## Finding the biaxial strain in the (11-20) plane that gives SiGe6Sn5 (P3m1) a chosen volume per atom

Using PBEsol in GPAW 26.7.0, we look for the biaxial strain in the (11-20) plane at which SiGe6Sn5 (P3m1) has a volume per atom of 27.00 Å³, give or take 0.05 Å³. Runs are limited to -3, -2, -1 and 0 %, and no other setting can be chosen.

Our first setting is 0 %. The result is 27.32 Å³. The current value is too high. Since stretching a crystal usually gives it more volume, the next setting has to lie on the side that corrects this, which is -2 %. It gives 26.62 Å³. Drawing a straight line through the last two results, we expect the target near -0.9 %. We run the closest available setting, -1 %, and get 26.98 Å³. This meets the target within the tolerance, and the search is complete after three runs.